## Searching among crystals that contain sulfur for a given minimum direct gap

Among 14 crystals that contain sulfur, we seek one whose minimum direct gap is 0.81 eV, to within 0.10 eV. Each candidate is calculated in turn with PBE, using SIESTA.

For each candidate, the formation energy has already been calculated. The table gives these values.

| candidate | structure | formation energy (eV/atom) |
|---|---|---|
| CaS | rock salt | −2.294 |
| MgZn3TeSe2S | Pm | −0.712 |
| RbLiS | P6_3/mmc | −1.254 |
| Mg3CdSe2S2 | P3m1 | −1.214 |
| ZnCd3Se3S | Pm | −0.638 |
| Na5LiS6 | Amm2 | −0.968 |
| GaInS2 | I222 | −0.572 |
| Sr2SeSO6 | Pm | −1.983 |
| Mg4Te2SeS | R3m | −1.094 |
| Cd3HgS4 | Cm | −0.596 |
| Cd3TeSeS | Cm | −0.543 |
| ZnAg2SnS4 | I-42m | −0.364 |
| NaTaSO2 | P4/mmm | −2.102 |
| Zn5TeSe3S | Imm2 | −0.633 |

Since earlier results for crystals that contain sulfur show that a higher formation energy mostly accompanies a smaller minimum direct gap, we let the formation energy guide the choice. Starting with CaS, we obtain 3.21 eV. This is too high, so a crystal with a higher formation energy is taken next: Na5LiS6, with a formation energy of −0.968 eV/atom. It gives 1.54 eV. Assuming a straight-line relation between the last two results, we arrive at a formation energy of about −0.388 eV/atom. Taking ZnAg2SnS4, at −0.364 eV/atom the nearest remaining, we find 0.22 eV. A straight line through the last two results puts the target at a formation energy of about −0.634 eV/atom. Of the remaining candidates, Zn5TeSe3S comes nearest (−0.633 eV/atom), and it gives 1.13 eV. A linear estimate from the last two results places the target near a formation energy of −0.538 eV/atom. The closest remaining candidate is Cd3TeSeS, with −0.543 eV/atom. It yields 0.49 eV. Too low a value calls for a lower formation energy. The next candidate is Cd3HgS4, at −0.596 eV/atom, and it yields 0.79 eV. The result matches the target of 0.81 eV within the tolerance, so this is the crystal we were looking for.